The task: find one of 10 crystals of space group P-6m2 whose Young's modulus is 50 GPa, within 7 GPa. We calculate candidates one by one with PET-OMat-S in UPET. Here is the volume per atom of each candidate, as known from earlier calculations.

| candidate | volume per atom (Å³) |
|---|---|
| Al7Ni | 15.5 |
| TaNi6Si3Ge3 | 12.7 |
| LiMg7 | 22.2 |
| FeCo2Ni | 10.8 |
| Cu6PtRh | 12.7 |
| TaV4N5 | 9.1 |
| Co3Au3Sn2 | 16.4 |
| Pb3Te2Se | 33.9 |
| Al6NiRu | 15.1 |
| MgMn6Ge3Sn3 | 16.1 |

Earlier results for crystals of space group P-6m2 show that those with a larger volume per atom mostly have a lower Young's modulus. We use this to guide the choice.

The search begins with TaV4N5, at a Young's modulus of 591 GPa. This is too high. So we pick a crystal with a larger volume per atom: Pb3Te2Se, with 33.9 Å³. It gives 37 GPa. Too low. LiMg7 has a smaller volume per atom, 22.2 Å³. Its result is 48 GPa. This crystal fits the target of 50 GPa. We end the search here.